### How the strain along [0001] under uniaxial stress changes the volume per atom of PbClF (P6_3/mmc)

The target is a volume per atom of 22.08 Å³ for PbClF (P6_3/mmc). A deviation of up to 0.01 Å³ is acceptable. We change the strain along [0001] under uniaxial stress and calculate with PBE in CP2K. Keep in mind that only a few settings are available. They are -1, -0.5, 0, +0.5 and +1 %.

At −1 %, the first calculation yields 21.87 Å³. The current value is too low. Here the physics helps, since stretching a crystal usually gives it more volume. The next setting is therefore 0 %. It gives 22.01 Å³.

A straight line through the two latest points crosses the target at roughly +0.50 %. So we go to +0.5 %, the nearest setting. This gives 22.08 Å³. The result is close enough to the target of 22.08 Å³. We can stop the search now.